Which strain along [0001] under uniaxial stress brings the density of TaNbC2 (P-6) to 9.959 g/cm³, within 0.005 g/cm³, can be answered with PET-OMat-S calculations in UPET, and that is what was done here. The calculations can only be done at 0, +0.75, +1.5 and +2.25 %, not at values in between.

A first calculation at 0 % comes out at 10.032 g/cm³. At this point the result is too high. We know that stretching a crystal usually lowers its density, so the search moves to +0.75 %, and that run gives 9.994 g/cm³.

Following a linear estimate based on the last two runs, the target lies near +1.44 %. The nearest available choice, +1.5 %, gives 9.957 g/cm³. That is within the tolerance of the target, so the search stops here.